At which strain along [1-100] under uniaxial stress does the volume per atom of Al10WMo (P312) come to 15.16 Å³, within 0.01 Å³? I answered this with r2SCAN calculations in VASP. Runs can be done at -0.75, 0, +0.75 and +1.5 % and at no other setting.

The first run, at +1.5 %, gave 15.23 Å³. The current value is too high. Stretching a crystal usually gives it more volume, so I chose 0 % as the next setting. It gave 15.08 Å³. The last two runs put the target at about +0.80 % on a straight line. At +0.75 %, the nearest available setting, I got 15.16 Å³. Since this lies within the tolerance, no further runs were needed. The search took three runs in total.